For Nb (bcc) we are looking for the share of Nb replaced by Ta that gives a bulk modulus of 197.61 GPa, with a tolerance of 1.00 GPa. The calculations use r2SCAN in VASP. Keep in mind that runs are possible only at 0, 25, 50, 75 and 100 %, and at no other setting.

At 0 %, our first calculation comes out at 177.23 GPa. Since the first run sat at one end of the range and its value was already too low, there is only one direction left to go. So we move to 25 %, which gives 184.57 GPa.

A straight line through the last two runs reaches the target at about 69 %. The nearest setting we can use is 75 %, and it gives 198.08 GPa. This one is on target: 75 % gives 198.08 GPa. In all, we needed three runs.